We ask which of 10 crystals that contain magnesium has a formation energy of -1.9441 eV/atom, within 0.0900 eV/atom. We compute the formation energy for one candidate at a time with PBE in CP2K 2026.2.

We list the candidates together with their known mean atomic masses.

```
candidate   structure  mean atomic mass (u)
SrMgZnN2         P2/m                 41.06
Ba2MgF6         P-3m1                 45.88
MgPtAs2           R3m                 92.31
MgZnO2             Pm                 30.42
Mg2ZrSiO6          R3                 26.39
MgSiO3           R-3c                 20.08
Mg4SiSnO8        C2/m                 26.57
MgZn5S6          Pmm2                 45.30
Mg2Zn3CdO6         Cm                 37.76
MgCuF3           P2/m                 28.97
```

The choice of candidates follows a trend in earlier results for crystals that contain magnesium. There, a higher mean atomic mass mostly comes with a higher formation energy. Our first candidate, Mg2Zn3CdO6, yields -1.7011 eV/atom. This exceeds the target. The next candidate has a lower mean atomic mass. We choose MgZnO2, with 30.42 u, which yields -1.9236 eV/atom. The target, -1.9441 eV/atom, is thus met by this crystal. In total the search took two runs.